**Which of the gallium-doped crystals has the wanted maximum gap near the Fermi level?**

I have 13 gallium-doped crystals to choose from and want one with a maximum gap near the Fermi level of 5.95 eV, within 0.20 eV. The maximum gap near the Fermi level is calculated with r2SCAN in the unnamed code, candidate by candidate. The table shows the distance to the site's neighbours of the candidates, taken from earlier calculations.

```
candidate   crystal structure                      defect  mean distance to neighbours (Å)
ZnWO4                    P2/c  Ga-doped, cell of 24 atoms                             2.02
SiO2                       C2  Ga-doped, cell of 24 atoms                             1.82
SnPbTeS                   R3m  Ga-doped, cell of 28 atoms                             2.77
Si3SnO8                  Immm  Ga-doped, cell of 48 atoms                             1.95
CdSe              zinc blende  Ga-doped, cell of 32 atoms                             2.48
Ca2SiO4                I4/mmm  Ga-doped, cell of 35 atoms                             1.93
CaTiGeO5                 C2/c  Ga-doped, cell of 32 atoms                             1.83
SiGe3                   P-4m2  Ga-doped, cell of 64 atoms                             2.43
Si4GeSnC4                 I-4  Ga-doped, cell of 40 atoms                             2.29
Sr2NbAlO6               Fm-3m  Ga-doped, cell of 40 atoms                             1.95
SrTiO3       cubic perovskite  Ga-doped, cell of 40 atoms                             1.98
MgZnSiGeO6                 R3  Ga-doped, cell of 40 atoms                             2.16
Ge3Sn                    P3m1  Ga-doped, cell of 36 atoms                             2.49
```

Earlier results on gallium-doped crystals link a larger distance to the site's neighbours to a smaller maximum gap near the Fermi level in most cases, and I rely on that when picking candidates.

1. My first calculation is for Ga-doped CdSe, and it gives 0.93 eV.
2. The result lies below the target. Next I take Ga-doped SiO2, with a smaller distance to the site's neighbours of 1.82 Å, and obtain 5.92 eV.

That matches the target of 5.95 eV, and I stop after two runs.